The band gap as a criterion for choosing among crystals that contain gallium

This section searches 13 crystals that contain gallium for a band gap of 0.905 eV, with a tolerance of 0.080 eV. The calculations use PBE+D3 in SIESTA 5.4.2 and proceed candidate by candidate. The calculations start from structures relaxed with another method, PBEsol.

The mean atomic mass of every candidate is already known. The table lists it.

```
candidate          mean atomic mass (u)
Ga4GeO8 (C2/m)                     36.9
Ga3As2P (P3m1)                     65.0
AlGa4Sb5 (R3m)                     91.5
MgGa4CdO8 (F-43m)                  38.8
Ga2InSb2P (Imm2)                   88.1
Al2GaInO6 (R3)                     33.5
Al2Ga3As5 (Cm)                     63.8
AlGa2P3 (I-4m2)                    43.2
Al3Ga2InAs6 (Pm)                   65.4
Al5GaP6 (Pmm2)                     32.5
Ga3In2N5 (R3m)                     50.9
GaInO3 (Cm)                        46.5
Al5GaSb6 (Pmm2)                    77.9
```

Among crystals that contain gallium, a higher mean atomic mass has in earlier results mostly gone together with a smaller band gap. The search draws on this tendency.

1. A first calculation for Ga2InSb2P gives a band gap of 0.000 eV.
2. Since the value is too low, the next candidate should have a lower mean atomic mass. For Al3Ga2InAs6 (65.4 u), the result is 0.923 eV.

This lies within the tolerance. This crystal is the one that was sought.